## Finding a wanted band gap among crystals of space group P6_3/mmc that contain oxygen

This section searches 10 crystals of space group P6_3/mmc that contain oxygen for a crystal with a band gap of 1.242 eV, allowing a deviation of 0.100 eV. Calculations with SCAN in VASP are carried out for one candidate after another.

For all candidates, the mean atomic mass is available in advance, as shown below.

| candidate | mean atomic mass (u) |
|---|---|
| RbO | 51 |
| InHgO2 | 87 |
| KO | 28 |
| NaInO2 | 42 |
| MgO | 20 |
| NaLiO | 15 |
| InCuO2 | 53 |
| CsO | 74 |
| LiO | 11 |
| YAuO2 | 79 |

Earlier results for crystals of space group P6_3/mmc that contain oxygen indicate that the mean atomic mass and the band gap mostly move in opposite directions. Candidates with a higher mean atomic mass are therefore expected to have a smaller band gap. The first candidate is KO, whose band gap comes out as 2.802 eV. The value exceeds the target. The next choice is InCuO2, which has a higher mean atomic mass of 53 u, and the calculation gives 0.640 eV. Drawing a straight line through the two most recent results points to a mean atomic mass near 46 u. Among the crystals left, NaInO2, at 42 u, is nearest, and its result is 1.268 eV. This crystal meets the target of 1.242 eV within the tolerance, and the search ends after three runs.